Problem: find the strain along [1-100] under uniaxial stress at which the volume per atom of HfWSiC (R3m) reaches 13.91 Å³ within 0.01 Å³. The volume per atom is calculated with PBEsol in the unnamed code. Calculations are available only at the following settings: -2, -1, 0, +1 and +2 %.

A first calculation at 0 % returns 13.99 Å³.

Present result: too high. Relevant relation: stretching a crystal usually gives it more volume. Next setting: −2 %. Result at −2 %: 13.90 Å³. The deviation from 13.91 Å³ is within the tolerance. The search is complete after two runs.